To find the strain along [001] under uniaxial stress at which CuAu3Sn4 (P2/m) attains a uniaxial stress of −0.85 GPa, within 0.20 GPa, we performed a series of PET-OMat-S calculations with UPET. Since runs are possible only at -3, -1.5, +1.5 and +3 %, the answer is restricted to these values.

We began at −3 %, where the calculation yields −1.86 GPa.

It is known that more stretching needs more tensile stress. As the current result was too low, this pointed to +1.5 % as the next setting, and the run there gave 0.75 GPa.

The straight line defined by the last two results crosses the target at approximately −1.3 %, so the next run was made at −1.5 %, the nearest available setting. It yields −0.75 GPa.

This value lies within the tolerance, so the search was complete after three runs.